We have 11 crystals that contain titanium and want one whose formation energy is -2.76 eV/atom, give or take 0.10 eV/atom. The formation energy is calculated with CP2K at the LDA level, one crystal at a time.

We can make use of the mean atomic mass, which is known for every candidate and given in this table.

| candidate | structure | mean atomic mass (u) |
|---|---|---|
| Sc2TiSiO7 | Cm | 25 |
| TiNiSi2 | Pmmn | 41 |
| TiGeO4 | Pmn2_1 | 31 |
| LaTiO3 | cubic perovskite | 47 |
| Ti4AlSiC2 | P-6m2 | 34 |
| Ti2Se3S | P3m1 | 61 |
| TiNiSi2 | Pmn2_1 | 41 |
| TiCd2SnO6 | R3 | 49 |
| Ti2SiGe | Pmma | 49 |
| TiGaO3 | R3c | 33 |
| TiZnO3 | Imma | 32 |

In earlier results for crystals that contain titanium, the mean atomic mass and the formation energy mostly rise together, with a higher mean atomic mass going with a higher formation energy. This tells us which candidate to pick.

1. The first candidate is Sc2TiSiO7. Its formation energy comes out as -3.56 eV/atom.
2. Too low. Following the rule of thumb, we move to a higher mean atomic mass and try TiGaO3 (33 u), which gives -2.58 eV/atom.
3. If we draw a straight line through the last two results, the target falls at a mean atomic mass of roughly 32 u. The closest remaining candidate is TiZnO3 (32 u), which gives -2.63 eV/atom.
4. Since the value is too high, we look for a lower mean atomic mass. TiGeO4 has 31 u, and its result is -2.69 eV/atom.

That falls within the tolerance, so the search among the crystals is complete.